Search for a target effective hole mass in a set of crystals of space group P2_1/m

Among 11 crystals of space group P2_1/m, a crystal with an effective hole mass of 0.96 mₑ, within 0.07 mₑ, is sought. The candidates are calculated individually with rev-vdW-DF2 in VASP.

The minimum direct gap of each candidate is known from earlier calculations and is listed below.

| candidate | minimum direct gap (eV) |
|---|---|
| PdSeO3 | 1.319 |
| CrMoO6 | 1.619 |
| Sn2Se3S | 0.606 |
| GeSnTeSe | 0.453 |
| Ca3SO6 | 3.499 |
| SnPb2O3 | 1.841 |
| WMoSe3S | 1.210 |
| Tl4O3 | 0.912 |
| Ge4Te2SeS | 0.534 |
| Ge3SnSe4 | 0.637 |
| HfPtSe4 | 0.490 |

The selection is guided by a trend seen in earlier results for crystals of space group P2_1/m: those with a larger minimum direct gap tend to have a larger effective hole mass. The first result, for CrMoO6, is 1.99 mₑ. The value lies above the target. Moving to a smaller minimum direct gap, the next choice is HfPtSe4 (minimum direct gap: 0.490 eV), with the result 0.61 mₑ. The straight line through the two most recent results reaches the target near a minimum direct gap of 0.776 eV. Tl4O3, with 0.912 eV, is the closest candidate left. Its result is 0.65 mₑ. The last value being too low, PdSeO3 follows, with a larger minimum direct gap of 1.319 eV. It returns 2.17 mₑ. From the last two results, a straight line indicates a minimum direct gap of roughly 0.995 eV. WMoSe3S, whose minimum direct gap of 1.210 eV is nearest among those left, gives 0.94 mₑ. With this result inside the tolerance, the crystal is identified and the search stops.